The shear strain ε_xz giving a band gap of 2.08 eV ± 0.01 eV for SiC (P6_3mc) is sought. Runs are made with LDA in the unnamed code. Runs are possible only at the following settings: 0, +0.4, +0.8, +1.2, +1.6 and +2 %.

Run 1, at 0 %: 2.18 eV. With the first value too high and the first setting already at the edge of the range, all remaining candidates lie on one side. The run at +0.8 % followed, giving 2.13 eV. A straight line through the last two runs reaches the target at about +1.60 %. The nearest available setting, +1.6 %, gives 2.03 eV. The linear estimate is about +1.20 %. Nearest setting: +1.2 %. Result: 2.08 eV. This meets the target of 2.08 eV within the tolerance. No further runs were made.